Calculations with LDA in Quantum ESPRESSO 7.5 were used to find which of 11 sheets that contain zirconium has an ionisation energy of 6.52 eV, within 0.10 eV. We calculated one candidate at a time. The following table reports, for each candidate, the band gap obtained in earlier calculations.

| candidate | form | band gap (eV) |
|---|---|---|
| ZrHfN2Cl2 | single layer | 2.117 |
| Zr2Se3S | single layer | 0.297 |
| ZrS3 | single layer | 0.898 |
| Zr2PtSnSe8 | single layer | 0.280 |
| ZrS2 | 2 layers | 0.849 |
| ZrHfBr2N2 | single layer | 1.792 |
| ZrSe2 | single layer | 0.262 |
| ZrO2 | single layer | 4.514 |
| ZrSeS | turned 180°, S over S | 0.423 |
| ZrSnO4 | single layer | 2.666 |
| ZrHfI2N2 | single layer | 0.734 |

The search is guided by a trend seen in earlier results for sheets that contain zirconium. In these, a larger band gap is mostly accompanied by a higher ionisation energy.

The first candidate was ZrSeS, with an ionisation energy of 5.91 eV. To raise the result, the next candidate needed a larger band gap. ZrS2, with 0.849 eV, gave 6.46 eV. It is therefore the crystal that was looked for. The search required two runs.